The aim was to find the biaxial strain in the (0001) plane at which the volume per atom of V2SiC (R-3m) came to 11.599 Å³, within 0.010 Å³. The runs used SevenNet-l3i5 in SevenNet 0.13.0. Only a fixed set of settings was available for the simulations: 0, +0.75, +1.5 and +2.25 %.

The first run, at 0 %, gave 11.519 Å³.

With the current value too low, the search drew on a basic fact: stretching a crystal usually gives it more volume. Following it, the next run was made at +0.75 % and gave 11.596 Å³.

That settled it. The result lay within the tolerance, and two runs had been enough.